Searching among crystals that contain germanium for a given minimum direct gap

The task: find which of 11 crystals that contain germanium reaches a minimum direct gap of 3.295 eV, within 0.200 eV, calculating one candidate at a time with MS2 in GPAW. Relaxation of the structures was done separately, with r2SCAN.

Each candidate comes with a known mean atomic mass, listed below.

| candidate | mean atomic mass (u) |
|---|---|
| NaGeI3 (R3m) | 95.26 |
| Ge2PbTe3 (Immm) | 122.54 |
| ZnCu2GeSe2S2 (Fmm2) | 60.90 |
| Sc2GeSnO7 (Cm) | 35.75 |
| K2GeSnCl6 (Pm) | 48.22 |
| Sc2TiGeO7 (Cm) | 29.31 |
| SiGe (R-3m) | 50.36 |
| CsGeI3 (R3m) | 117.25 |
| SiGe5 (P3m1) | 65.21 |
| Si7Ge (P-4m2) | 33.65 |
| ZrSi2GeO8 (C2) | 29.00 |

In earlier results for crystals that contain germanium, mean atomic mass and minimum direct gap mostly move in opposite directions, a higher mean atomic mass coming with lower values of minimum direct gap. The next candidate is chosen accordingly.

1. The first candidate is ZrSi2GeO8, with a minimum direct gap of 5.074 eV.
2. The value is too high, so ZnCu2GeSe2S2 is tried next for its higher mean atomic mass of 60.90 u. It gives 0.307 eV.
3. By a straight line through the last two points, the target lies at a mean atomic mass near 40.90 u. The closest candidate left, Sc2GeSnO7 at 35.75 u, yields 4.037 eV.
4. This is more than the target, which points toward a higher mean atomic mass. SiGe, with 50.36 u, gives 0.976 eV.
5. That is too low, so a crystal with a lower mean atomic mass comes next: K2GeSnCl6, with 48.22 u. It gives 3.311 eV.

This crystal is the one looked for, found after five runs.